The question here is which pressure gives Ni6Si2Ge (P-6) a density of states near the Fermi level of 0.397 states/eV per atom, within 0.001 states/eV per atom. I calculated it with PBEsol in VASP. Runs are possible at 0, 5, 10, 15 and 20 GPa and at no other settings.

At 0 GPa the result is 0.311 states/eV per atom. Since the starting setting was already an extreme one and the result was too low, I could only move in one direction. The next run, with 10 GPa, gives 0.374 states/eV per atom.

By a straight line through the two latest results the target lies at about 13.7 GPa. At 15 GPa, the closest available, I get 0.395 states/eV per atom. I kept going the same way, to 20 GPa, and got 0.397 states/eV per atom. The target of 0.397 states/eV per atom is met within the tolerance, and the search stops.